The task was to identify which of 13 crystals of two elements has a minimum direct gap of 3.5 eV within 0.2 eV. The minimum direct gap was computed successively for individual candidates with r2SCAN+D4 in VASP 6.6.1. The crystal structures had previously been relaxed with PBEsol. The known values of the mean atomic mass for the candidates are given in the following table.

```
candidate  structure  mean atomic mass (u)
In2O3           Pnma                  55.5
Si3N4          Fd-3m                  20.0
Al2O3           C2/m                  20.4
TeO2        P4_32_12                  53.2
SiO2        I4_1/amd                  20.0
MgO         wurtzite                  20.2
SiO2        P4_12_12                  20.0
SiO2          P6_222                  20.0
RbI        CsCl type                 106.2
SiO2        fluorite                  20.0
Al2Te3          R-3c                  87.4
SiO2        P4_32_12                  20.0
SiO2           I-42d                  20.0
```

The choice of candidates was guided by earlier results for crystals of two elements, in which a higher mean atomic mass mostly goes with a smaller minimum direct gap. The first candidate, SiO2 (I4_1/amd), gives a minimum direct gap of 7.9 eV. The value lies above the target. The next candidate, Al2Te3, has a higher mean atomic mass of 87.4 u and gives 0.8 eV. Fitting a straight line to the last two points, the target corresponds to a mean atomic mass near 61.8 u. In2O3, at 55.5 u, is the nearest candidate left and yields 0.9 eV. The value lies below the target. The next candidate, Al2O3, has a lower mean atomic mass of 20.4 u and gives 5.8 eV. As the result exceeds the target, we turned to a crystal with a higher mean atomic mass, namely TeO2 (53.2 u), which yields 3.4 eV. This agrees with the target of 3.5 eV within the tolerance, so this crystal is the one sought, identified after five runs.